This search targets a mean nearest-neighbour distance of 2.327 Å (within 0.001 Å) for As4TeSeS4 (Imm2) by varying the strain along [100] under uniaxial stress. All runs use r2SCAN+D3(BJ) in VASP. Only the settings -3, -1.5, 0, +1.5 and +3 % could be computed, so the answer has to be chosen from among them.

A first calculation at 0 % results in 2.331 Å.

At this point my result was too high. It is known that stretching a crystal usually moves its atoms apart, so the next setting I chose was −3 %, and it yielded 2.324 Å.

Drawing a straight line through the two most recent results, I place the target at about −1.7 %. The calculation at −1.5 %, the closest setting available, yields 2.327 Å.

The result agrees with 2.327 Å within the tolerance, which concluded the search. In total I made three runs.

Below, the runs appear in the order of their execution.

```
strain (%)  mean nearest-neighbour distance (Å)
0                                         2.331
−3                                        2.324
−1.5                                      2.327
```